Which of 8 crystals of space group P-6m2 has a transverse speed of sound of 2.9 km/s, within 0.1 km/s? The transverse speed of sound is calculated with SevenNet-l3i5 in SevenNet, one candidate at a time. The table lists the volume per atom of each candidate from earlier calculations.

```
candidate   volume per atom (Å³)
AlGaIn2S6                 21.517
CrNi3                     11.015
AlGaIn2Se6                25.606
Ta2MoN3                   10.680
AlGaIn2O6                 11.627
In2CdSnO6                 14.261
Sr2NiCuSb2                25.843
Cu7Au                     12.712
```

The choice is guided by earlier results. For crystals of space group P-6m2, a larger volume per atom mostly means a lower transverse speed of sound. The first candidate is Cu7Au. Its transverse speed of sound comes out at 1.7 km/s. Too low. Next comes Ta2MoN3, whose volume per atom is smaller at 10.680 Å³. Its result is 3.1 km/s. Drawing a straight line through the last two points gives a volume per atom near 10.970 Å³. CrNi3, at 11.015 Å³, is the nearest remaining choice. It yields 2.9 km/s. Its result lies within the tolerance of the target value, 2.9 km/s. This crystal is the one sought.